Candidates among crystals that contain boron for a wanted volume per atom

The question was which of these 15 crystals that contain boron has a volume per atom of 21.73 Å³, give or take 0.50 Å³. I ran the candidates one by one with PET-MAD-S 1.6+D3(BJ) in UPET. Here are the candidates with their known mean atomic masses:

```
candidate	structure	mean atomic mass (u)
InB5PN5	Cm	22.49
AlB3N4	Cm	14.43
BAs	zinc blende	42.87
AlB3N4	Pmm2	14.43
AlGa2B3N6	Amm2	23.57
Al2B4SbN5	Amm2	24.08
InB5Sb3N3	C2	48.01
AlBPN	R3m	20.69
AlB7As8	Imm2	43.88
Ba3BPO3	P6_3/mmc	62.72
Al3BN4	Cm	18.47
AlBN2	P-4m2	16.45
AlIn2BP4	Cm	48.92
BP	zinc blende	20.89
AlB2N3	Imm2	15.10
```

I chose by mean atomic mass. In earlier results for crystals that contain boron, crystals with a higher mean atomic mass mostly have a larger volume per atom.

First up was Al2B4SbN5. The result was 13.27 Å³. That is too low, so I picked a crystal with a higher mean atomic mass: AlIn2BP4, at 48.92 u. It gave 20.27 Å³. That falls short. A crystal with a higher mean atomic mass should help, so I ran Ba3BPO3, whose mean atomic mass is 62.72 u. It gave 22.05 Å³. This one fits, so I stopped here.